Problem: which of 10 crystals that contain cadmium has a longitudinal speed of sound of 4.608 km/s within 0.040 km/s? The longitudinal speed of sound is calculated one candidate at a time with r2SCAN in the unnamed code. Known mean atomic mass of the candidates:

```
candidate	structure	mean atomic mass (u)
ZnCd5O6	P31m	60.3
Zn2CdO3	Cmc2_1	48.5
MgCdS2	P-4m2	50.2
Mg3CdS4	P-43m	39.2
CdO	wurtzite	64.2
ZnCdO2	Cm	52.4
CdBiO3	R3	73.9
MgCd3S4	P-43m	61.2
CdS	zinc blende	72.2
Cd2BiSbO6	R3	65.2
```

Among crystals that contain cadmium, a higher mean atomic mass has in earlier results mostly gone with a lower longitudinal speed of sound. The choice of candidates follows this rule. MgCdS2 is calculated first. Its longitudinal speed of sound is 4.950 km/s. The result exceeds the target. The next candidate has a higher mean atomic mass: ZnCd5O6 (60.3 u), giving 4.609 km/s. This crystal is the one sought, and the search ends after two runs.